The task was to set the biaxial strain in the (11-20) plane so that TiNbVN3 (P3m1) had a volume per atom of 9.94 Å³, within 0.02 Å³. Calculations with PBE in VASP 6.6.1 answered it. We could run the calculations at -1.6, -0.8, 0, +0.8 and +1.6 % and at no other settings.

The first run was at 0 %. It gave 9.82 Å³.

So far the result was too low. It is known that stretching a crystal usually gives it more volume. That pointed to +0.8 % as the next setting. The run gave 9.94 Å³. That fell within the tolerance. No further run was needed.